At which share of Al replaced by In the bulk modulus of Al (fcc) reaches 42 GPa, within 2 GPa, is determined below by a series of PBEsol calculations in GPAW. The available runs are restricted to the settings 0, 25, 75 and 100 %.

At 25 %, the first run yields 67 GPa. As the value is too high and its dependence on the setting is not yet known, the next run is placed at 0 %. It gives 83 GPa. The last two results, joined by a straight line, reach the target at roughly 64 %. At 75 %, the nearest available setting, the result is 48 GPa. The last change went the right way but fell short, so the next run is made further on, at 100 %. It gives 43 GPa. The value is within the tolerance of the target, so the search stops here, after four runs in total.